## Finding the strain along [100] under uniaxial stress at which ZrCu (Cm) reaches a wanted mean nearest-neighbour distance

This search targets a mean nearest-neighbour distance of 2.6633 Å (within 0.0004 Å) for ZrCu (Cm), varying the strain along [100] under uniaxial stress. All runs use MACE-MPA-0 in MACE 0.3.16. Runs can be performed at 0, +0.8, +1.6 and +2.4 %, but not at any intermediate setting.

Our first run is at 0 % and gives 2.6690 Å. Starting from an extreme setting, the first result came out too high. This leaves the settings on one side only, and the next run, with +0.8 %, yields 2.6660 Å.

A linear estimate from the last two results points to about +1.52 %, so we run at +1.6 % and obtain 2.6632 Å. This is within the tolerance, so the search ends here after three runs.